I wanted to find which of 10 crystals of space group P-3m1 has a longitudinal speed of sound of 6.940 km/s, within 0.200 km/s, calculating the longitudinal speed of sound for one candidate at a time with PET-OMat-S in UPET. I list the candidates with their mean atomic mass, which was available before the search.

\begin{tabular}{lr}
\hline
candidate & mean atomic mass (u) \\
\hline
NiMoP2 & 54.15 \\
CuAu2Pt3Sn6 & 146.25 \\
Zr7WN8 & 58.40 \\
YAlN2 & 35.98 \\
NiAgSb2 & 102.52 \\
MgPb2S3 & 89.15 \\
Co6Ag & 65.92 \\
NbAlWC & 78.93 \\
ZrTiC2 & 40.78 \\
Ni2HgSe3 & 92.48 \\
\hline
\end{tabular}

To choose among the candidates, I rely on earlier results for crystals of space group P-3m1, which show that those with a higher mean atomic mass mostly have a lower longitudinal speed of sound.

1. My first calculation was for Co6Ag. It gave 5.290 km/s.
2. To bring the value up, I picked ZrTiC2, with a lower mean atomic mass (40.78 u), and got 8.731 km/s.
3. A straight line through the last two results puts the target at a mean atomic mass of about 53.87 u. Of the remaining candidates, NiMoP2 comes nearest (54.15 u), and it gave 6.970 km/s.

This crystal is the one I was looking for.